Biaxial strain in the (001) plane needed to reach a target volume per atom in V2H (I4_1/amd)

At which biaxial strain in the (001) plane does the volume per atom of V2H (I4_1/amd) reach 9.40 Å³, within 0.02 Å³? This is answered here by calculations with r2SCAN in VASP 6.6.1. The data set covers the settings -3, -2, -1 and 0 % and no others.

Run one is made at 0 %. It gives 9.52 Å³. Because stretching a crystal usually gives it more volume, a result that is too high tells us which side to search on. The next run uses -2 % and gives 9.27 Å³. A straight line through the last two runs reaches the target at about -1.0 %. The nearest available setting is -1 %, which gives 9.39 Å³. The value is within the tolerance, which completes the search after three runs.

Each run mentioned above appears in the table below, listed in the order of execution.

```
strain (%)  volume per atom (Å³)
0                           9.52
-2                          9.27
-1                          9.39
```